Among 14 crystals of space group P3m1, we look for a longitudinal speed of sound of 6.81 km/s, allowing 0.10 km/s. Candidates are calculated one after another with r2SCAN in the unnamed code. Earlier calculations give the mean nearest-neighbour distance of each candidate, listed below.

```
candidate   mean nearest-neighbour distance (Å)
Hf2WCN2                                   2.228
ZrHf2CN2                                  2.259
Zn2Hg2SeS3                                2.419
ZrNbN                                     2.224
TaNbC                                     2.191
AlGa2AsP2                                 2.380
MgSiN2                                    1.778
Ga4SbAs2P                                 2.450
ZnCdHgTe3                                 2.743
Zr2HfC2N                                  2.298
AlGa3In2N6                                1.957
CuAgRu                                    2.626
Ta2NbSiC4                                 2.004
HfNbCN                                    2.236
```

We are guided by a trend from earlier results for crystals of space group P3m1: a larger mean nearest-neighbour distance mostly comes with a lower longitudinal speed of sound. The first candidate is Zn2Hg2SeS3, with a longitudinal speed of sound of 3.80 km/s. Since the value falls short, we try AlGa3In2N6, whose mean nearest-neighbour distance is smaller at 1.957 Å. It gives 6.88 km/s. This is the crystal we were after, which completes the search.